The shear modulus of HfTi3NbN5 (Imm2) depends on the share of Ti replaced by Zr. Target: 109 GPa, tolerance 1 GPa. Each run is a MACE-MPA-0 calculation in MACE. The run grid is fixed at 0, 33.3, 66.7 and 100 %. Points between these settings cannot be run.

Run 1 at 0 % gives 128 GPa.

The first run used a setting at the end of the range. Its result was too high. Only settings on one side remain. The next run uses 66.7 %. It gives 112 GPa.

The change helped but fell short. A run further out, at 100 %, gives 109 GPa.

That meets the target of 109 GPa within the tolerance. No further runs are needed.